### Selecting among films with (11-20) faces by ionisation energy

We look for a crystal with an ionisation energy of 3.44 eV, within 0.20 eV, among 16 films with (11-20) faces. Candidates are calculated one at a time with HSE06@PBE, using GPAW. Before these calculations, the structures were relaxed with PBE.

The table below lists the band gap of every candidate, taken from earlier calculations.

| candidate | crystal structure | film | band gap (eV) |
|---|---|---|---|
| Li3P(11-20) | P6_3/mmc | 4.2 Å | 1.428 |
| ZnSiN2(11-20) | P3m1 | 9.2 Å | 2.418 |
| CdS(11-20) | – | 8 Å, S at the surface | 2.687 |
| AlGaO3(11-20) | R-3 | 9.9 Å | 3.884 |
| Ga3AsP2(11-20) | P3m1 | 7.9 Å | 1.858 |
| GaBP2(11-20) | P3m1 | 3.5 Å | 1.975 |
| SiGe(11-20) | R3m | 13.9 Å, H-capped | 1.393 |
| MgHgS2(11-20) | R3m | 4.1 Å | 3.507 |
| Cd2SeS(11-20) | R3m | 8.6 Å | 2.259 |
| ZnHgS2(11-20) | P3m1 | 4.0 Å | 3.153 |
| Al2GaP3(11-20) | P3m1 | 3.9 Å | 2.934 |
| LiYNCl(11-20) | R3m | 7.0 Å | 2.892 |
| Ga2AsP(11-20) | P3m1 | 5.9 Å | 1.572 |
| KNaY2F8(11-20) | – | 8 Å, Na at the surface | 8.532 |
| GaAlAs2(11-20) | P3m1 | 8.1 Å | 2.191 |
| ZnCdSeS(11-20) | R3m | 4.1 Å | 3.184 |

For films with (11-20) faces, earlier results indicate that the ionisation energy is mostly higher where the band gap is larger. The choice of candidates follows this trend.

1. First, AlGaO3(11-20) is calculated, giving 8.41 eV.
2. The result is above the target. We therefore move to a crystal with a smaller band gap, namely Li3P(11-20) (1.428 eV), which gives 3.55 eV.

That value is close enough to 3.44 eV, so this crystal is the one sought, found after two runs.